# Finding a target transverse speed of sound among crystals that contain aluminium

PBEsol calculations in VASP are used to find, among 12 crystals that contain aluminium, one with a transverse speed of sound of 2.896 km/s. A result within 0.050 km/s counts as a match. Candidates are calculated one by one.

Earlier calculations provide these values of the mean nearest-neighbour distance:

```
candidate,mean nearest-neighbour distance (Å)
AlCuPt2 (P3m1),2.558
NaAlCd2Te4 (I-42m),2.718
Al3Co2Ir (P-3m1),2.465
YAlAs2 (P4/mmm),2.772
Al5As3P2 (I-4m2),2.412
Al4As3P (P3m1),2.423
Al6P5N (P31m),2.172
Al2GaBSb4 (Pmm2),2.541
Nb3Al2W3 (R32),2.593
HfAlCu (half-Heusler),2.568
TiTaAlRu (P4mm),2.687
Al2InNi3 (P-3m1),2.465
```

Earlier data on crystals that contain aluminium link the mean nearest-neighbour distance to the transverse speed of sound. A larger mean nearest-neighbour distance there mostly means a lower transverse speed of sound. This directs the search. The search starts with Al3Co2Ir. The result is 3.530 km/s. The result is above the target. The next candidate should have a larger mean nearest-neighbour distance. Nb3Al2W3, at 2.593 Å, gives 2.946 km/s. This crystal is the one sought. The search ends.